At which biaxial strain in the (111) plane does the band gap of AlP (zinc blende) reach 1.562 eV, to within 0.010 eV? Calculations with revPBE in FLEUR answer the question. Before these calculations, the crystal structures were relaxed with PBEsol. The available runs cover 0, +1, +2 and +3 % and nothing in between.

We start at 0 % and obtain 1.652 eV. An extreme setting was tried first, and the result was too high. The settings on the far side of it do not exist, so the search turns to +2 %. This run gives 1.528 eV. Treating the change between the last two runs as linear, we expect the target near +1.5 %. The run at +1 %, the nearest available, gives 1.591 eV. The result for +1 % and the result for +2 % lie on either side of 1.562 eV, and these two settings are neighbours, so nothing in between is available. Neither value is within the tolerance. The closest is 1.591 eV, obtained with +1 %, and a straight line between the two results reaches the target at about +1.5 %.

The following table collects each run described so far, from first to last.

```
strain (%),band gap (eV)
0,1.652
2,1.528
1,1.591
```